Which of 11 crystals that contain iron has a net spin moment per atom of 0.81 μB, within 0.09 μB? We answer this by calculating the net spin moment per atom with PBE in VASP, one candidate after the other. For each candidate, the volume per atom is already available from earlier calculations. The values are as follows.

```
candidate          structure  volume per atom (Å³)
Hf6Ga16Fe7            I4/mmm                 15.34
Fe6SiGe               P4/mmm                 11.70
Lu2FeCo3            P6_3/mmc                 14.89
Zr6Ga16Fe7            I4/mmm                 15.65
Y3Ga10Fe                Pmmm                 19.34
RbFeF3      cubic perovskite                 14.99
Ti5Fe4Sb4                R3m                 16.74
Fe4Co3Pt              P4/mmm                 12.19
Cr2FeO4               spinel                 10.57
NbFeS4                  Cmmm                 18.09
MnFeCoNi                Amm2                 11.84
```

For crystals that contain iron, earlier results suggest that the net spin moment per atom is mostly smaller when the volume per atom is larger. The choice of candidates follows this trend.

1. For the first candidate, NbFeS4, the calculation gives 0.00 μB.
2. The target lies above this result, so the search continues with Zr6Ga16Fe7, which has a smaller volume per atom of 15.65 Å³. It yields 0.05 μB.
3. That is too low, so the next candidate has a smaller volume per atom: Fe4Co3Pt, with 12.19 Å³. It gives 2.14 μB.
4. From a straight line through the last two points, the target should lie near a volume per atom of 14.39 Å³. Among the remaining candidates, Lu2FeCo3 (14.89 Å³) is closest, and it yields 0.78 μB.

This crystal therefore meets the target of 0.81 μB, and the search is complete after four runs.